This page records a search for the biaxial strain in the (010) plane that brings the density of Si2Ge3Pb (C222) to 5.357 g/cm³ (tolerance 0.020 g/cm³), using PET-OMAD-S in UPET. Runs are possible at -3, -1.5, 0, +1.5 and +3 % and at no other settings.

First run: -3 %, result 5.687 g/cm³. The result so far is too high. Since stretching a crystal usually lowers its density, I moved to -1.5 %, which gives 5.596 g/cm³. The linear estimate from the last two points is about +2.4 %. I ran the closest available setting, +3 %, and got 5.370 g/cm³. This meets the target of 5.357 g/cm³ within the tolerance, and I stopped after three runs.